The aim is to find the biaxial strain in the (0001) plane at which the mean nearest-neighbour distance of Zn2CdS3 (R3) reaches 2.3817 Å, within 0.0010 Å. This is determined by a series of Stillinger-Weber calculations in LAMMPS. Within this study, a crystal can be evaluated at -2, -1, 0, +1 and +2 % only.

The first run, at 0 %, gives 2.3758 Å. The result up to this point is too low. Given that stretching a crystal usually moves its atoms apart, the setting +2 % is examined next. It gives 2.3874 Å. A linear estimate from the two latest runs gives approximately +1.0 %. The nearest available setting is +1 %, where the result is 2.3820 Å. This value satisfies the tolerance, and the search therefore ends.

For reference, all runs discussed so far are collected below, in chronological order.

```
strain (%)  mean nearest-neighbour distance (Å)
0                                        2.3758
2                                        2.3874
1                                        2.3820
```